## CsAu (CsCl type): the share of Cs replaced by Rb that gives a wanted density

Question: which share of Cs replaced by Rb gives CsAu (CsCl type) a density of 6.879 g/cm³, to within 0.009 g/cm³? Runs with VASP 6.6.1 at the r2SCAN level settle it. No setting other than 0, 25, 50, 75 and 100 % can be run.

The run at 75 % comes first and gives 6.832 g/cm³.

Since the value is too low and one run leaves the direction open, we test 50 % and get 6.873 g/cm³. The target, 6.879 g/cm³, is met within tolerance, and the search ends.